This memo describes a search for the pressure at which ReMoSeS3 (P3m1) has a volume per atom of 16.697 Å³, with a tolerance of 0.090 Å³. The calculations use rev-vdW-DF2 in VASP 6.6.1. Calculations are available only at the following settings: 0, 2, 4 and 6 GPa.

A first calculation at 0 GPa yields 18.522 Å³. With the result too high, the next setting is chosen on the side indicated by physics: pressure lowers the volume per atom. The run at 4 GPa returns 17.209 Å³. Drawing a straight line through the two most recent results gives an estimate of about 5.6 GPa. At 6 GPa, the nearest setting available, the value is 16.750 Å³. This meets the tolerance, and the search is complete after three runs.